The question was at which pressure the lattice parameter a of Y2O3 (Ia-3) would reach 10.347 Å, within 0.010 Å. Calculations with PBEsol in Quantum ESPRESSO were used to answer it. No settings other than 0, 4, 8 and 12 GPa could be used for the runs.

The search began at 8 GPa, where the value came out at 10.376 Å. The value obtained so far was too high. Since pressure usually shortens the lattice parameters, the next run used 12 GPa, which gave 10.304 Å. 8 GPa and 12 GPa were neighbouring settings, and the target of 10.347 Å lay between their results, yet neither came within the tolerance. The closer was 8 GPa, with 10.376 Å. A straight line between the two results reached the target at about 9.6 GPa.